# Selection among crystals of space group Pm by formation energy

Candidates: 14 crystals of space group Pm. The formation energy of each is calculated in turn with PET-OMAD-S in UPET until one reaches −0.16 eV/atom within 0.03 eV/atom. For each candidate, volume per atom is already available from earlier calculations:

```
candidate,volume per atom (Å³)
Cu2AgPd3Sn2,15.47
Si5GeSb8,31.32
Ag3AuHg4Te4I4,33.24
ZrTiMo2Si8,14.38
MgZn2CdSe4,24.70
AlIn3N4,14.12
GaInAs2,25.42
NaLaAl2As2,23.85
AlIn5Sb4N2,25.79
ZnCd7TeSe3S4,26.32
Al5GaP6,20.41
AgAu3Hg4Te4I4,32.88
Al2Ga2InAs3P2,22.75
BeCd2HgTe4,30.81
```

Guide for crystals of space group Pm: a larger volume per atom mostly means a higher formation energy, according to earlier results.

First run: ZrTiMo2Si8, giving −0.49 eV/atom. The result is below the target, so the next candidate has a larger volume per atom: Al2Ga2InAs3P2, at 22.75 Å³. It gives −0.36 eV/atom. To raise the value, a crystal with a larger volume per atom is taken: ZnCd7TeSe3S4, at 26.32 Å³. Its result is −0.58 eV/atom. Against the rule of thumb, ZnCd7TeSe3S4 moved the result away from the target. The volume per atom does not determine the outcome alone. The search goes on. Since the value falls short of the target, Ag3AuHg4Te4I4 is chosen next for its larger volume per atom of 33.24 Å³. Result: −0.19 eV/atom. This is the crystal sought, and the search ends.